Among 10 crystals that contain silicon, we look for one with a density of 4.132 g/cm³, to within 0.200 g/cm³. Calculations use PBE+D4 in VASP, one candidate per run. The mean atomic masses of all candidates are available beforehand and listed here:

```
candidate,mean atomic mass (u)
SiO2 (I4/mmm),20
TiSi2 (Fddd),35
SiC (wurtzite),20
TiSi2 (Immm),35
LaIrSi3 (I4mm),83
SiO2 (I4_122),20
SiC (P6_3mc),20
NiSi2 (fluorite),38
SrAuSi3 (I4mm),74
SiO2 (P4_32_12),20
```

The choice is guided by earlier results for crystals that contain silicon, where a higher mean atomic mass mostly went along with a higher density. For SiO2 (P4_32_12), the first crystal calculated, the density is 2.463 g/cm³. The result is below the target, which points to a crystal with a higher mean atomic mass. For TiSi2 (Fddd), with a mean atomic mass of 35 u, the value obtained is 4.194 g/cm³. This is the crystal we were looking for, so the search ends here.